# Which of the crystals that contain cadmium meets the minimum direct gap requirement

We calculate the minimum direct gap of 9 crystals that contain cadmium one by one with r2SCAN in VASP 6.6.1 until one lands within 0.080 eV of 0.536 eV. The crystal structures come from an earlier relaxation with PBE. Below, the table shows the mean atomic mass already available for all candidates.

| candidate | mean atomic mass (u) |
|---|---|
| MnCdS2 (I-42d) | 57.9 |
| MgCdC2O6 (R-3) | 25.7 |
| Mg3Cd3SeS5 (P3m1) | 54.1 |
| ZnCdSe2 (P3m1) | 83.9 |
| CdTe (P6_422) | 120.0 |
| Zn2CdO3 (Cm) | 48.5 |
| Zn3CdS4 (Amm2) | 54.6 |
| LaYCdO4 (I4mm) | 57.7 |
| Cd3PbS4 (R3m) | 84.1 |

Earlier results for crystals that contain cadmium show that a higher mean atomic mass mostly goes with a smaller minimum direct gap. This guides the choice of the next candidate.

First, LaYCdO4 yields 2.494 eV.

Above target. Next comes Cd3PbS4, with a higher mean atomic mass (84.1 u), and the result is 1.811 eV.

The result exceeds the target. We move to a higher mean atomic mass and take CdTe (120.0 u), which yields 0.545 eV.

The result lies within the tolerance, so this is the crystal we look for, found after three runs.